# Target uniaxial stress for Ga3AlN4 (P3m1), varying the strain along [0001] under uniaxial stress

Target: a uniaxial stress of 3.032 GPa for Ga3AlN4 (P3m1), within 0.600 GPa, to be reached by adjusting the strain along [0001] under uniaxial stress. Runs use r2SCAN in VASP 6.6.1. The settings open to us are limited to -1.6, -0.8, +0.8 and +1.6 %.

A first calculation at −1.6 % yields −5.774 GPa. Next run: −0.8 %, chosen because the value is too low and more stretching needs more tensile stress. It gives −2.898 GPa.

A linear estimate from the last two runs points to about +0.85 %. The closest available setting, +0.8 %, gives 2.943 GPa. Target reached within the tolerance after three runs, so no further runs are needed.